Calculations with PBEsol+DMFT in w2dynamics 1.1.5 on the bands of Quantum ESPRESSO 7.5, made for one candidate at a time, are to find which of 10 crystals that contain titanium has a quasiparticle mass enhancement of 1.310, within 0.050. All structures used here had first been relaxed with PBEsol. DMFT describes the paramagnet at 600 K.

For each candidate the maximum lasting d-shell moment is already known from earlier work of this kind and appears in the table that follows.

```
candidate         max. lasting moment of a d shell (μB)
TiSi2 (Fddd)                                        0.1
TiAl5AgW2 (Fmm2)                                    0.2
TiVO4 (Pmn2_1)                                      0.8
Ti3Co4Ag (C2/m)                                     0.2
TiVSi4 (F222)                                       0.1
TiSe (NiAs type)                                    0.2
TiIr (Pmma)                                         0.1
Ti3Sn (Pm-3n)                                       0.3
TiVO4 (P-42_1m)                                     0.8
HfTi3CN3 (Pm-3m)                                    0.1
```

Previous results for crystals that contain titanium show maximum lasting d-shell moment and quasiparticle mass enhancement rising mostly together, those with a larger maximum lasting d-shell moment having a larger quasiparticle mass enhancement. This guides the selection.

1. The calculation for the first candidate, HfTi3CN3, yields 1.142.
2. The value falls short of the target, so the search moves to a larger maximum lasting d-shell moment, taking TiAl5AgW2 (0.2 μB). Its result is 1.063.
3. The rule of thumb fails for TiAl5AgW2, whose result lies further from the target. Other things besides the maximum lasting d-shell moment matter, and the search continues. To raise the value, a crystal with a larger maximum lasting d-shell moment is needed. Ti3Sn, with 0.3 μB, gives 1.338.

This crystal is therefore the one sought, and the search ends.